At which biaxial strain in the (10-10) plane does the volume per atom of ZnTe (wurtzite) come to 28.808 Å³, within 0.080 Å³? We settle this by calculations with PBEsol in VASP. Calculations are available only at the following settings: -2.4, -1.2, 0, +1.2 and +2.4 %.

A first calculation at 0 % yields 27.950 Å³. With the result too low, we can rely on a simple physical fact: stretching a crystal usually gives it more volume. The setting that this suggests next is +2.4 %, and it gives 28.798 Å³. That is close enough to the target of 28.808 Å³, and the search stops.